Search for a specific elastic constant C11 among crystals of space group R-3

The question is which of 11 crystals of space group R-3 has an elastic constant C11 of 99.0 GPa, within 10.0 GPa. The elastic constant C11 was calculated for one candidate at a time, with PBEsol in GPAW 26.7.0. The table below gives the formation energy of the candidates, taken from earlier calculations.

```
candidate  formation energy (eV/atom)
CaMgSi2O6                     -2.8373
CaMgGe2O6                     -2.2895
MgTiSe3                       -1.0917
Al6Ru                         -0.2597
Y2ScAlO6                      -3.4715
LiNbS3                        -1.0375
MgTiS3                        -1.3445
CaAl2SnO6                     -2.6623
ZrCu2WO6                      -1.9404
SiSn3O8                       -1.8442
GePbB2O6                      -2.0050
```

Among crystals of space group R-3, a higher formation energy has generally gone together with a lower elastic constant C11 in earlier results. The selection here is guided accordingly.

The first candidate is Y2ScAlO6, with a calculated elastic constant C11 of 336.7 GPa.

That is too high, so the next candidate should have a higher formation energy: MgTiS3, at -1.3445 eV/atom. It gave 130.4 GPa.

A linear estimate from the last two points places the target near a formation energy of -1.0208 eV/atom. The closest remaining candidate is LiNbS3, at -1.0375 eV/atom, which yielded 88.1 GPa.

Draw a straight line through the last two points. It reaches the target at a formation energy of roughly -1.1166 eV/atom. MgTiSe3, at -1.0917 eV/atom, is the closest match left. It gives 103.0 GPa.

The result agrees with 99.0 GPa, which identifies this crystal as the one sought.